Screening crystals that contain caesium by minimum direct gap

Among 8 crystals that contain caesium I want to find one with a minimum direct gap of 2.376 eV, within 0.100 eV. The minimum direct gap is computed with revPBE in Elk 10.4.9 for one candidate after another. For the structures I relied on a prior relaxation with PBEsol, a separate method from the one behind these numbers. The following table gives the mean atomic mass of the candidates, which is known beforehand.

```
candidate   structure  mean atomic mass (u)
Cs2S         P6_3/mmc                  99.3
CsCl        CsCl type                  84.2
CsBr        CsCl type                 106.4
CsCaHfNbO6      F-43m                  54.0
Cs2Te        P6_3/mmc                 131.1
CsI         CsCl type                 129.9
CsAu        CsCl type                 164.9
Cs2Se        P6_3/mmc                 114.9
```

Within crystals that contain caesium, earlier results point to a trend: the mean atomic mass and the minimum direct gap mostly move in opposite directions. I choose the next candidate with this in mind. Starting with CsAu, I get 1.415 eV. The result is too low. The next candidate should have a lower mean atomic mass, so I take Cs2Te, with 131.1 u, and obtain 2.036 eV. A linear estimate from the last two runs gives a mean atomic mass of about 112.6 u. The closest candidate still available is Cs2Se, at 114.9 u, and it comes out at 2.311 eV. This is close enough to the target of 2.376 eV, so I stop here with this crystal after three runs.